Target density of AlInSbP (P3m1): scan over biaxial strain in the (10-10) plane

The question was at which biaxial strain in the (10-10) plane the density of AlInSbP (P3m1) would come to 4.402 g/cm³, with a tolerance of 0.009 g/cm³. Calculations with PBE in the unnamed code were used to answer it. Calculations were possible only at -2.4, -1.6, -0.8 and 0 %, so the search was restricted to these settings.

The search began with a run at 0 % and a result of 4.375 g/cm³. Because stretching a crystal usually lowers its density, a value that was too low pointed towards -0.8 %. The run at -0.8 % gave 4.418 g/cm³. The results for -0.8 % and 0 % lay on opposite sides of 4.402 g/cm³, and these two settings are next to each other in the list, so no further setting was left to try. Neither result was within the tolerance. The closest was -0.8 %, giving 4.418 g/cm³, and a straight-line estimate between them came to about -0.50 %.